The pressure that gives TiWS4 (Imma) a chosen mean nearest-neighbour distance

At which pressure does the mean nearest-neighbour distance of TiWS4 (Imma) reach 2.356 Å? A deviation of 0.003 Å is allowed. The runs use PBEsol in CP2K. The settings at which a calculation may be performed are restricted to 0, 5, 10, 15 and 20 GPa.

A first calculation at 0 GPa gives 2.406 Å. So far the result was too high. It is known that pressure usually brings the atoms closer together. That pointed to 5 GPa as the next setting. The run gave 2.389 Å. A linear estimate from the last two runs points to about 14.7 GPa. The run at 15 GPa is the nearest possible. Its value is 2.355 Å. The target is 2.356 Å, and this is within the tolerance. We stop here.